The question in this part is which of 10 crystals that contain silicon has a formation energy of −0.4372 eV/atom, within 0.1000 eV/atom, where the formation energy is calculated for one candidate at a time with PBE in VASP 6.6.1. The table below gives the mean nearest-neighbour distance for each candidate, taken from earlier calculations.

| candidate | structure | mean nearest-neighbour distance (Å) |
|---|---|---|
| SiCO4 | P2_1 | 1.459 |
| TiCoSi3Ge | C2 | 2.538 |
| TiSiSnO6 | P1 | 1.732 |
| CoPt3Si8 | Cmmm | 2.397 |
| NiPt3Si4 | Pm | 2.390 |
| ZrSi3O8 | P3m1 | 1.648 |
| Zr4Ti3TaSi8 | Pm | 2.546 |
| Cs2SiF6 | Fm-3m | 2.064 |
| Si3Ge | C2/m | 2.382 |
| Mo5Si3 | P6_3/mcm | 2.518 |

The choice of candidates was guided by earlier results for crystals that contain silicon, which show that those with a larger mean nearest-neighbour distance mostly have a higher formation energy as well.

The first candidate is NiPt3Si4, whose formation energy comes out as −0.6282 eV/atom. Because the last result is too low, CoPt3Si8 was taken next, as its mean nearest-neighbour distance of 2.397 Å is larger, and the calculation gives −0.4520 eV/atom. That is within the tolerance, which identifies this crystal as the one being searched for.